The task is to find the biaxial strain in the (001) plane at which the volume per atom of Al3GaIn2N6 (Cm) reaches 12.60 Å³, within 0.02 Å³, using PBE calculations in VASP. The available settings were limited to -1.5, -0.75, 0, +0.75 and +1.5 %.

Starting at 0 %, the calculation gives 12.47 Å³.
With the value too low, the choice of the next setting follows from the fact that stretching a crystal usually gives it more volume. It is +0.75 %, with a result of 12.59 Å³.
That result lies close enough to 12.60 Å³, so no further run is needed.